# A screen of crystals that contain magnesium by band gap

The search covers 15 crystals that contain magnesium, looking for a band gap of 6.12 eV with a tolerance of 0.10 eV. Each candidate is calculated separately with PBE in the unnamed plane-wave code.

Known values of mean atomic mass for the candidates are as follows.

| candidate | structure | mean atomic mass (u) |
|---|---|---|
| Na4MgTe2Cl2 | I4/mmm | 49 |
| MgRh2O4 | spinel | 42 |
| MgZnSn4O10 | Amm2 | 45 |
| La2MgInAg4 | P4/mmm | 106 |
| MgZn2 | cubic Laves | 52 |
| Mg3SnO | Pm-3m | 42 |
| Li2MgAg | Pmma | 37 |
| MgIn5 | P-62m | 100 |
| MgF2 | fluorite | 21 |
| MgSeO4 | Cmcm | 28 |
| BaMgCd4Sb4 | P2/m | 110 |
| MgCd3O4 | P3m1 | 53 |
| MgZnO2 | P-6m2 | 30 |
| Mg6Al3GaO12 | Cm | 22 |
| MgCd2Se2S | I-4m2 | 73 |

Earlier results for crystals that contain magnesium show that those with a higher mean atomic mass mostly have a smaller band gap, and this guides the choice of candidates.

MgZn2 comes first and gives 0.00 eV. The value is too low, which points to a lower mean atomic mass. The next candidate, Mg6Al3GaO12 at 22 u, gives 3.27 eV. The next candidate, MgF2, has a lower mean atomic mass of 21 u, chosen because the last result was too low. Its result is 6.18 eV. The search therefore ends here, with this crystal as the one sought.